Among 9 crystals of space group Pmn2_1 that contain oxygen, one with a static permittivity of 12.81 (tolerance 0.60) is sought. Each candidate is calculated separately, PBEsol in the unnamed plane-wave code.

The candidates and their band gaps, as found in earlier calculations, are as follows.

```
candidate  band gap (eV)
HfGeO4              2.07
InHO2               1.98
LuHO2               4.38
AlHO2               5.97
Li3TaO4             5.24
YHO2                4.95
Li3PO4              5.96
GaHO2               3.38
Bi2IBrO2            2.06
```

In earlier results for crystals of space group Pmn2_1 that contain oxygen, band gap and static permittivity mostly move in opposite directions: a larger band gap goes with a lower static permittivity. The next candidate is chosen on that basis.

GaHO2 is calculated first and gives 13.60. The result is too high. Moving to a larger band gap, LuHO2 at 4.38 eV gives 13.20. The result is close enough to 12.81, and the search ends with this crystal.